Search for the pressure that gives CoNi2RuSi8 (Cmmm) the wanted mean nearest-neighbour distance

Calculations with PBE (VASP 6.6.1) were used to establish which pressure brings the mean nearest-neighbour distance of CoNi2RuSi8 (Cmmm) to 2.340 Å, with a tolerance of 0.003 Å. At 0, 4, 8 and 12 GPa, and at no other setting, runs could be performed.

Starting at 8 GPa, the calculation yields 2.304 Å. So far the result is too low, and pressure usually brings the atoms closer together. The search therefore moves to 4 GPa, where the value is 2.321 Å. A straight line through the last two runs reaches the target at about −0.5 GPa. The nearest available setting is 0 GPa, which gives 2.341 Å. That is close enough to 2.340 Å, and the search concludes after three runs.